Finding the biaxial strain in the (111) plane at which AlCuRu (half-Heusler) reaches a target in-plane stress

Here is how I found the biaxial strain in the (111) plane at which AlCuRu (half-Heusler) has an in-plane stress of 2.1 GPa, to within 0.3 GPa. All runs were done with PBE in VASP. Runs are possible only at -3, -1.5, +1.5 and +3 %, so that is the set of settings to choose from.

The first setting was −1.5 %, with a result of −1.4 GPa. Since the value was too low and more stretching needs more tensile stress, the sensible next step was +1.5 %. It gave 1.1 GPa. From a linear estimate based on the last two runs, the target should lie near +2.7 %, so I went to the nearest available setting, +3 %, and got 2.2 GPa. Since this lies within the tolerance, the search was complete after three runs.